Determination of the pressure yielding a specified lattice parameter a for Al3Pt2 (P-3m1)

For Al3Pt2 (P-3m1), the pressure that brings the lattice parameter a to 4.1702 Å within 0.0060 Å was sought through calculations with MEAM in LAMMPS. No settings other than 0, 4, 8, 12 and 16 GPa can be used in the calculations.

Initially, a value of 4.1992 Å was obtained at 8 GPa. The result up to this point was too high. This, together with the fact that pressure usually shortens the lattice parameters, led to 16 GPa being calculated next, and 4.1490 Å was obtained.

A straight line through the last two runs reaches the target at about 12.6 GPa. The nearest available setting, 12 GPa, gave 4.1730 Å. This result is within the tolerance, so the search was concluded.